The question is which of 8 crystals of space group I4_1/amd has a basal-plane phonon-limited resistivity at 300 K of 20.69 μΩ cm, within 0.80 μΩ cm. I calculate the basal-plane phonon-limited resistivity at 300 K with PBEsol in the unnamed plane-wave code, one candidate at a time. The candidates and their Drude plasma energies, taken from earlier calculations, are listed below.

```
candidate  Drude plasma energy (eV)
PtRh                            8.1
TaB2                            8.8
MoB2                            7.2
NbAl                            4.2
NbB2                            8.2
Ti2N                            3.0
LaSi2                           5.3
Sn                              9.1
```

Earlier results for crystals of space group I4_1/amd show that those with a higher Drude plasma energy mostly have a lower basal-plane phonon-limited resistivity at 300 K. This relation guides the choice among the candidates.

1. First run: NbAl, giving 35.11 μΩ cm.
2. The value lies above the target, which points to a higher Drude plasma energy. The next candidate is MoB2, with 7.2 eV, and it yields 20.87 μΩ cm.

The result meets the target value 20.69 μΩ cm, so this is the crystal I was looking for.